**Search over pressure for a chosen density in SiC (Pnnm)**

The density of SiC (Pnnm) is to be brought to 3.162 g/cm³ (tolerance 0.010 g/cm³) by varying the pressure. Each run uses PBEsol in ABINIT. Available settings for the runs: 0, 4, 8, 12 and 16 GPa. No other values can be run.

Starting at 0 GPa, the result is 3.084 g/cm³. Current value: too low. Since pressure raises the density, the next setting is 8 GPa. Result: 3.198 g/cm³. Straight-line estimate: 5.5 GPa. Next run at the nearest available setting, 4 GPa. Result 3.142 g/cm³. 4 GPa and 8 GPa are adjacent settings. The target 3.162 g/cm³ lies between their results, but neither is within tolerance. Closest: 4 GPa, with 3.142 g/cm³. Linear interpolation between the two reaches the target at about 5.4 GPa.